The aim is a transverse strain of 0.3 % for Mg2Si (antifluorite), within 0.1 %. The strain along [001] under uniaxial stress required is searched for with PBEsol in VASP. Calculations are available for -3, -1.5, +1.5 and +3 % only.

At +1.5 %, the first run yields −0.3 %.

So far the value is too low. −1.5 % is tried next, since a crystal that is stretched in one direction usually shrinks across it. It gives 0.3 %. This is within the tolerance, and the search is ended.